The search covers 11 crystals of three elements, looking for one with an effective electron mass of 0.22 mₑ, within 0.03 mₑ. Each candidate is calculated separately with PBEsol+D3(BJ) in SIESTA 5.4.2. These calculations start from structures that had already been relaxed with r2SCAN.

The table shows the band gap for every candidate, taken from earlier calculations.

\begin{tabular}{lrr}
\hline
candidate & structure & band gap (eV) \\
\hline
Na3SbS4 & I-43m & 1.86 \\
Ba2Sb2O5 & P2\_1/c & 1.67 \\
CsAsF6 & R-3 & 5.52 \\
Al3Ga5C6 & Pm & 0.56 \\
AlIn3N4 & Pm & 0.46 \\
Al3B5N8 & Cm & 3.16 \\
MgSiO3 & R3c & 5.44 \\
KInTe2 & I4/mcm & 1.00 \\
Cd4HgS5 & R3m & 0.64 \\
ZnGeN2 & Pna2\_1 & 1.96 \\
Si2SnN4 & P2\_1/m & 2.29 \\
\hline
\end{tabular}

Within crystals of three elements, earlier results link a larger band gap to a larger effective electron mass in most cases. That link steers the choice. The search starts with KInTe2, whose effective electron mass turns out to be 0.28 mₑ. The value is above the target, so the next choice is Al3Ga5C6, with a smaller band gap of 0.56 eV, and it gives 0.24 mₑ. After two runs, Al3Ga5C6 delivers 0.24 mₑ, which meets the target of 0.22 mₑ.